**Control of maximum zone-centre phonon frequency without LO shift in Ba2SnO4 (I4/mmm) by biaxial strain in the (001) plane**

At which biaxial strain in the (001) plane does the maximum zone-centre phonon frequency without LO shift of Ba2SnO4 (I4/mmm) reach 666 cm⁻¹, within 7 cm⁻¹? This is answered by calculations with vdW-DF-C09 in SIESTA. The setting can take only the values -3.6, -2.4, -1.2 and 0 %, and each run uses one of these.

The search starts at 0 %. The result there is 619 cm⁻¹. An extreme setting was used first, and the value it produced is below the target. Because no setting lies further out, the search proceeds inward to -1.2 %, which gives 664 cm⁻¹. The result lies within the tolerance of the target value, and the search stops after two runs.